# Na2PtO6 (R-3): finding the pressure that gives the wanted lattice parameter a

This search looks for the pressure giving Na2PtO6 (R-3) a lattice parameter a of 6.12 Å, with a tolerance of 0.01 Å. Each run is a PBE calculation in Quantum ESPRESSO. Runs can only be done at 0, 1.5, 3 and 6 GPa. Nothing in between is available.

Starting at 1.5 GPa, the result is 6.04 Å.

0 GPa was chosen next because pressure usually shortens the lattice parameters and the last value was too low. It comes out at 6.12 Å. Inside the tolerance, so no further runs are needed. Two runs in all.